Sought: a crystal, out of 11 crystals of space group P4mm, whose formation energy is within 0.090 eV/atom of -2.033 eV/atom. Method: PBE. Program: ABINIT. One candidate per run. The candidates and their volume per atom, taken from earlier calculations:

| candidate | volume per atom (Å³) |
|---|---|
| YSc2InN4 | 12.8 |
| BaSc2Si2 | 33.7 |
| Zr3Ti3In2C2 | 17.3 |
| KNbSO2 | 19.0 |
| NaHf2BiO6 | 14.3 |
| Sr2ZrTiO6 | 13.5 |
| Ti2HgN2 | 17.1 |
| SrSc2Si2 | 31.8 |
| MgSc2Si2 | 26.1 |
| CaSc2Si2 | 29.9 |
| ZrTiSn2O6 | 14.3 |

In earlier results for crystals of space group P4mm, volume per atom and formation energy mostly rise together, with a larger volume per atom corresponding to a higher formation energy. Candidates are chosen accordingly. The first candidate is NaHf2BiO6. Its formation energy comes out as -2.570 eV/atom. Too low. Moving to a larger volume per atom, KNbSO2 (19.0 Å³) is calculated next and gives -1.988 eV/atom. This is within the tolerance of the target, so this crystal is the one sought.